**Search among crystals of three elements for a target maximum zone-centre phonon frequency without LO shift**

The question addressed was which of 15 crystals of three elements would have a maximum zone-centre phonon frequency without LO shift of 404.85 cm⁻¹ with a tolerance of 20.00 cm⁻¹. Calculations with PBEsol+D3(BJ) in GPAW 26.7.0 were performed on one candidate at a time. Values of the mean atomic mass, already known for every candidate, are given in the table below.

| candidate | mean atomic mass (u) |
|---|---|
| GaBP2 (R3m) | 36 |
| Zn2TeSe (R3m) | 84 |
| Al2GaP3 (P3m1) | 36 |
| ZnCdSe2 (P3m1) | 84 |
| ZnHgS2 (P-4m2) | 83 |
| NaICl2 (R-3m) | 55 |
| AgHF2 (R-3m) | 37 |
| CdSnSe2 (P4/mmm) | 97 |
| LiICl2 (R-3m) | 51 |
| Al2AsP (Pmn2_1) | 40 |
| MgZnSe2 (P-6m2) | 62 |
| InAlSb2 (P-4m2) | 96 |
| MgHgS2 (P-4m2) | 72 |
| Al2SbP (P-4m2) | 52 |
| Al2GaAs3 (I-4m2) | 58 |

The choice of candidates was guided by earlier results for crystals of three elements, in which the maximum zone-centre phonon frequency without LO shift was mostly lower where the mean atomic mass was higher.

For Al2AsP, the first candidate, the calculated maximum zone-centre phonon frequency without LO shift was 440.19 cm⁻¹. To lower the result, a candidate with a higher mean atomic mass was selected, namely Al2SbP (52 u). It gave 402.31 cm⁻¹. The value agreed with the target of 404.85 cm⁻¹, so this crystal was taken as the one sought.